For Zr3HfCN3 (R3m), the biaxial strain in the (0001) plane that brings the mean nearest-neighbour distance to 2.2673 Å within 0.0020 Å was sought through calculations with PET-MAD-S 1.6 in UPET. No settings other than -1.2, 0, +1.2 and +2.4 % can be used in the calculations.

The search was begun at 0 %, where 2.2767 Å was obtained. Because stretching a crystal usually moves its atoms apart, a value that is too high indicates on which side the next setting should lie. Accordingly, -1.2 % was tried, with a result of 2.2659 Å.

As this falls within the tolerance, no further settings were examined. Interpolation between the runs places exactly 2.2673 Å at about -1.04 %.